Runs with PBE in CP2K search for the pressure that brings the lattice parameter a of Ti2N (I4_1/amd) to 4.1537 Å, within 0.0020 Å. The available settings are 0, 2.5, 5 and 7.5 GPa, and nothing in between can be run.

A first calculation at 7.5 GPa returns 4.1089 Å.

So far the result is too low, and pressure usually shortens the lattice parameters. That points to 2.5 GPa, which gives 4.1375 Å.

By a linear estimate, the target lies near -0.3 GPa. The next run uses the nearest setting, 0 GPa, and returns 4.1533 Å.

Close enough to 4.1537 Å. The search stops after three runs.

All runs described above are listed below in the order they were made.

| pressure (GPa) | a (Å) |
|---|---|
| 7.5 | 4.1089 |
| 2.5 | 4.1375 |
| 0 | 4.1533 |